At what biaxial strain in the (001) plane does the density of Cu (fcc) come to 9.31 g/cm³, within a tolerance of 0.01 g/cm³? This is settled by calculations at the vdW-DF-cx level in SIESTA 5.4.2. Calculations are, however, available only at -2.4, -1.6, -0.8 and 0 %, so the answer must be drawn from these settings alone.

Starting at 0 %, one obtains 9.27 g/cm³.

It is known that stretching a crystal usually lowers its density. As the result obtained so far is too low, the search moves accordingly to −1.6 %, where the value is 9.36 g/cm³.

A linear estimate from the last two points places the target near −0.71 %, so the next run is at −0.8 %, the closest setting available. It gives 9.31 g/cm³.

As this is within the tolerance of the target, the search is complete, having required three runs in all.

For reference, every run is gathered in the following table, arranged in the order in which it was made.

| strain (%) | density (g/cm³) |
|---|---|
| 0 | 9.27 |
| −1.6 | 9.36 |
| −0.8 | 9.31 |